Calculations with PBEsol in GPAW are carried out at several settings of share of S replaced by Se in order to determine where the mean nearest-neighbour distance of TaS2 (single layer) reaches 2.4653 Å, within 0.0060 Å. The set of admissible settings is restricted to 0, 25, 62.5, 75 and 100 %.

An initial calculation at 62.5 % yields 2.5050 Å.

As the value is too high and its dependence on the setting is not yet known, the next run is made at 25 %, with the result 2.4778 Å.

From the last two points, a linear estimate puts the target at roughly 8 %. Using 0 %, the nearest available setting, the calculation gives 2.4620 Å.

The result matches the target within the tolerance, and the workflow stops after three runs.